## Adjusting thickness of a hydrogen-capped film with (110) faces to reach a specified band gap in GeSn (zinc blende)

Which thickness of a hydrogen-capped film with (110) faces gives GeSn (zinc blende) a band gap of 1.2 eV, to within 0.1 eV? This is determined by calculations with PBE in SIESTA. Geometries were taken from a prior relaxation with PBEsol. The available settings are 4.3, 6.5, 8.6 and 10.8 Å, and runs at any other setting are not possible.

Run 1, at 8.6 Å: 0.9 eV. This is below the target. One run does not show which way to go, so a second run is made at 4.3 Å. It gives 1.7 eV. The results at 4.3 Å and 8.6 Å lie on either side of the target. A run at 6.5 Å gives 1.1 eV. That meets the target of 1.2 eV. Search complete.